I looked for the pressure that brings the mean nearest-neighbour distance of BaTiO3 (R3m) to 2.0636 Å, within 0.0020 Å, using PBE in the unnamed code and trying one setting after another. I should add that I can only run the calculations at 0, 3, 6 and 12 GPa and at nothing in between.

The first setting was 0 GPa, with a result of 2.0518 Å.
Since the starting run sat at the extreme end of the range and its result was already too low, the search could only move the other way. I tried 6 GPa next and got 2.0639 Å.
Since this lies within the tolerance, the search was complete after two runs.